At which strain along [001] under uniaxial stress does the mean nearest-neighbour distance of Sn (I4_1/amd) come to 3.047 Å, within 0.001 Å? I settle this with r2SCAN calculations in the unnamed code. The protocol allows runs at -1, -0.5, 0, +0.5 and +1 % and at no other settings.

My first calculation is at 0 %, with a result of 3.040 Å. Too low so far. Since a single point does not tell me the direction, I run at +0.5 % as well and obtain 3.037 Å. A straight line through the last two runs reaches the target at about −1.17 %. The nearest available setting is −1 %, which gives 3.047 Å. That meets the target of 3.047 Å within the tolerance, and the search ends after three runs.